## Choosing the strain along [1-100] under uniaxial stress for a set transverse strain in MnTe (NiAs type)

The question is which strain along [1-100] under uniaxial stress brings the transverse strain of MnTe (NiAs type) to -0.16 % within 0.03 %. It is answered by runs with PBE in GPAW 26.7.0. The available settings are limited to -1, -0.5, +0.5 and +1 %.

The search starts at +1 %. The result is -0.29 %.

So far the value is too low. It is known that a crystal that is stretched in one direction usually shrinks across it. This points to +0.5 % as the next setting. The result is -0.15 %.

This meets the target of -0.16 %. The search took two runs.

Interpolated between the runs, the setting for exactly -0.16 % is about +0.536 %.